This search aims to find the biaxial strain in the (001) plane at which Fe4CoPt3 (I4/mmm) attains a volume per atom of 13.373 Å³, to within 0.020 Å³, using PBE calculations in VASP 6.6.1. Only the settings -1.2, 0, +1.2 and +2.4 % were available for the calculations, and any answer must be drawn from them.

The first run, at -1.2 %, gives 13.236 Å³.

The value so far was too low. Because stretching a crystal usually gives it more volume, the next run used +1.2 %, which gave 13.504 Å³.

A straight line through the last two runs reaches the target at about 0.0 %. The nearest available setting is 0 %, which gives 13.374 Å³.

This meets the target of 13.373 Å³ within the tolerance, and the search stops.